The task is to find a crystal with a minimum direct gap of 2.862 eV, within 0.100 eV, among 12 crystals that contain lead. The minimum direct gap of each candidate is computed separately with HSEsol in the unnamed code. The geometries used here come from an earlier relaxation with PBE. The mean atomic mass is already known for each candidate:

```
candidate          structure  mean atomic mass (u)
SnPb2Te2Se             P-3m1                 144.5
Ba2HfPbO6             P4/mmm                  75.6
ZnCdPbO4                Pmma                  64.1
Pb2TeS                P4/mmm                 143.5
HfTiPb2O6             P4/mmm                  73.7
PbTiO3                  P4mm                  60.6
Pb2SeS                  R-3m                 131.4
TiSnPb2O6             P4/mmm                  67.7
ZrTi2Pb3O9              Cmm2                  63.5
TiSnPb2O6               Pmm2                  67.7
CsPbBr3     cubic perovskite                 116.0
Pb4Te2SeS               P2/m                 149.4
```

The choice is guided by a trend seen in earlier results for crystals that contain lead: a higher mean atomic mass mostly comes with a smaller minimum direct gap.

1. Start with Pb2TeS. The result is 0.475 eV.
2. This is too low, so a crystal with a lower mean atomic mass is tried next: Ba2HfPbO6, whose mean atomic mass is 75.6 u. It gives 1.697 eV.
3. The result falls short of the target. We therefore choose PbTiO3, whose mean atomic mass is lower (60.6 u), and obtain 4.037 eV.
4. The result exceeds the target. We therefore choose HfTiPb2O6, whose mean atomic mass is higher (73.7 u), and obtain 2.853 eV.

This is the required crystal. The search took four runs.